Our task is to find the biaxial strain in the (010) plane that brings the band gap of Pb4Te2SeS (Pmm2) to 0.72 eV, within 0.01 eV. Each trial is a calculation with r2SCAN, run in GPAW. The available settings are limited to -1.6, -0.8, 0, +0.8 and +1.6 %. Other settings cannot be computed.

The first run, at 0 %, gives 0.66 eV.

Too low. Since one run gives no direction, the next run is at +1.6 %, and it yields 0.72 eV. This meets the target of 0.72 eV within the tolerance. The search took two runs.